Which of 13 films that contain gallium has a band gap of 0.87 eV, to within 0.08 eV? Calculations with PBEsol in VASP, one candidate at a time, answer this. The mean nearest-neighbour distance of each candidate is already known from earlier calculations and is listed below.

<table>
<tr><th>candidate</th><th>crystal structure</th><th>film</th><th>mean nearest-neighbour distance (Å)</th></tr>
<tr><td>Sc2GaN3(10-10)</td><td>P-3m1</td><td>5.4 Å</td><td>1.958</td></tr>
<tr><td>GaAlSb2(11-20)</td><td>P3m1</td><td>8.7 Å</td><td>2.635</td></tr>
<tr><td>Al2Ga2SiO8(001)</td><td>C2/m</td><td>7.4 Å</td><td>1.800</td></tr>
<tr><td>AlGa3InAs5(010)</td><td>Imm2</td><td>8.1 Å</td><td>2.459</td></tr>
<tr><td>MgZrGaRu(110)</td><td>F-43m</td><td>6.8 Å</td><td>2.702</td></tr>
<tr><td>Al3GaO6(11-20)</td><td>R-3</td><td>9.7 Å</td><td>1.822</td></tr>
<tr><td>AlGaInAs3(100)</td><td>Imm2</td><td>4.1 Å</td><td>2.439</td></tr>
<tr><td>Al2GaSb2As(010)</td><td>Imm2</td><td>12.7 Å</td><td>2.530</td></tr>
<tr><td>AlGa2As2N(100)</td><td>Imm2</td><td>3.7 Å</td><td>2.133</td></tr>
<tr><td>V4GaS8(001)</td><td>F-43m</td><td>14.3 Å</td><td>2.256</td></tr>
<tr><td>Ga3AlN4(11-20)</td><td>P3m1</td><td>7.9 Å</td><td>1.877</td></tr>
<tr><td>GaIn2Sb2As(010)</td><td>Imm2</td><td>5.7 Å</td><td>2.797</td></tr>
<tr><td>Al2Ga2InP5(100)</td><td>Imm2</td><td>3.9 Å</td><td>2.312</td></tr>
</table>

In earlier work on films that contain gallium, the band gap has generally been smaller where the mean nearest-neighbour distance is larger, so we pick candidates with that in mind. A first calculation, for AlGaInAs3(100), yields a band gap of 1.42 eV. Too high, then, so we look for a larger mean nearest-neighbour distance and pick MgZrGaRu(110) (2.702 Å). The result is 0.00 eV. From a straight line through the last two results, the mean nearest-neighbour distance we want is about 2.541 Å. The nearest remaining candidate is Al2GaSb2As(010) (2.530 Å), giving 0.45 eV. Too low, then, so we look for a smaller mean nearest-neighbour distance and pick AlGa3InAs5(010) (2.459 Å). The result is 0.86 eV. This crystal is the one sought, which ends the search after four runs.